Which of 13 films that contain oxygen has an ionisation energy of 7.8 eV, to within 0.2 eV? To answer this, candidates are calculated one after another with revPBE, using GPAW. The structures used here were relaxed beforehand with PBEsol.

Earlier calculations provide the band gap for every candidate, as set out in the following table.

```json
[
  {"candidate": "SiGeN2O(001)", "crystal structure": "P2_1", "film": "19.3 Å", "band gap (eV)": 2.864},
  {"candidate": "ZrO2(110)", "crystal structure": "I4_1/amd", "film": "5.7 Å", "band gap (eV)": 3.764},
  {"candidate": "Mg2Cd3O5(001)", "crystal structure": "–", "film": "12 Å, Mg at the surface", "band gap (eV)": 0.620},
  {"candidate": "SiO2(010)", "crystal structure": "Pna2_1", "film": "10.6 Å", "band gap (eV)": 3.959},
  {"candidate": "MgZn2O3(010)", "crystal structure": "Imm2", "film": "19.4 Å", "band gap (eV)": 1.632},
  {"candidate": "TiO2(100)", "crystal structure": "P4_2/mnm", "film": "11.5 Å", "band gap (eV)": 2.026},
  {"candidate": "TiGeO4(010)", "crystal structure": "Cmmm", "film": "12.9 Å", "band gap (eV)": 1.433},
  {"candidate": "Zn2SeO(110)", "crystal structure": "–", "film": "8 Å, O at the surface", "band gap (eV)": 0.640},
  {"candidate": "HfO2(010)", "crystal structure": "P2_1/c", "film": "5.2 Å", "band gap (eV)": 1.882},
  {"candidate": "Li2PdO2(010)", "crystal structure": "Immm", "film": "7.6 Å", "band gap (eV)": 1.051},
  {"candidate": "LaBiSe2O(100)", "crystal structure": "P4/nmm", "film": "8.2 Å", "band gap (eV)": 0.815},
  {"candidate": "BaSrTiO4(100)", "crystal structure": "I4mm", "film": "9.8 Å", "band gap (eV)": 1.762},
  {"candidate": "Ga2O3(0001)", "crystal structure": "R-3c", "film": "6.7 Å", "band gap (eV)": 3.271}
]
```

Among films that contain oxygen, earlier results indicate that a larger band gap mostly goes with a higher ionisation energy. The selection of candidates is guided accordingly. The search started from MgZn2O3(010), for which the calculated ionisation energy is 6.0 eV. The result lies below the target. Accordingly, Ga2O3(0001) was selected, whose band gap of 3.271 eV is larger. Its calculation yielded 7.1 eV. Because the result is too low, a candidate with a larger band gap followed, namely ZrO2(110) with 3.764 eV. The calculated value is 6.6 eV. Against expectation, the value for ZrO2(110) lies further from the target, so the band gap cannot account for everything. The search is continued nonetheless. Because the result is too low, a candidate with a larger band gap followed, namely SiO2(010) with 3.959 eV. The calculated value is 7.9 eV. The result matches the target of 7.8 eV, so this is the crystal that was looked for.